The task is to find the biaxial strain in the (010) plane that brings the minimum direct gap of PdSe2 (P2_1/c) to 0.577 eV, within 0.005 eV. Each run is a calculation with optPBE-vdW in VASP 6.6.1. Runs are possible only at the settings -3, -2, -1 and 0 %.

The first run is at 0 %. It gives 0.610 eV. The first setting lies at the end of the range. Its value is too high. So the search continues on the one side that is left, with -1 %. This gives 0.574 eV. This lies within the tolerance, so we are done. Interpolation between the calculated points gives about -0.92 % for exactly 0.577 eV.